Which of the crystals of three elements has the wanted density

The question was which of 15 crystals of three elements had a density of 7.4 g/cm³, within 0.4 g/cm³. I calculated the density for one candidate at a time with PBEsol in VASP 6.6.1. Here is the mean atomic mass for each candidate, which was known beforehand.

```
candidate	mean atomic mass (u)
TiCo6W (P-6m2)	73.2
KNbS3 (Amm2)	45.6
Co6NiPt (Pmm2)	75.9
Nb2MoB6 (R-3m)	38.5
ZrAuPb2 (P4/nmm)	175.6
LiCdCl3 (cubic perovskite)	45.1
CdSiN2 (P3m1)	42.1
Y3Al2N5 (Immm)	39.1
Cu3Sn4O12 (Im-3)	45.1
Mn3Fe4Ni (C2/m)	55.9
Zn2CdO3 (Cm)	48.5
VMo7N8 (P3m1)	52.2
Sn3PbO8 (Immm)	57.6
Ca2BrCl3 (P-6m2)	44.4
Hf5WN6 (P4/mmm)	96.7
```

Among crystals of three elements, earlier results showed mean atomic mass and density mostly rising together: a higher mean atomic mass usually meant a higher density. This guided the choice.

I started with ZrAuPb2, which gave 12.8 g/cm³. The result was above the target, so the next candidate needed a lower mean atomic mass. I chose Co6NiPt (75.9 u), which gave 11.4 g/cm³. That was too high, so I took a crystal with a lower mean atomic mass next: Nb2MoB6, with a mean atomic mass of 38.5 u. It gave 7.1 g/cm³. That was within the tolerance of the target, so this crystal was the one I was looking for.